**Finding a crystal with a set Debye temperature among crystals of space group P31m that contain antimony**

Among 9 crystals of space group P31m that contain antimony, we look for one with a Debye temperature of 247 K within 10 K. PBE calculations in VASP handle one candidate after the other. The table below lists the mean atomic mass of each candidate, which is already known.

```
candidate      mean atomic mass (u)
Al3Ga3Sb3As2P                  69.7
In6Sb2AsP3                     91.7
Al3Ga3Sb3AsP2                  66.0
Al3In3Sb2As3P                  77.1
In6SbAs2P3                     87.8
B6Sb3As2P                      50.9
B6Sb3AsP2                      47.3
Al3Ga2InSb6                    88.8
Al3In3SbAs3P2                  69.5
```

Among crystals of space group P31m that contain antimony, a higher mean atomic mass mostly goes with a lower Debye temperature, according to earlier results. The search uses this to pick candidates.

Al3In3Sb2As3P comes first and gives a Debye temperature of 273 K. Too high, so we choose In6SbAs2P3, whose mean atomic mass is higher at 87.8 u. Its result is 243 K. The result falls within the tolerance of the target, so this crystal is the one sought, found after two runs.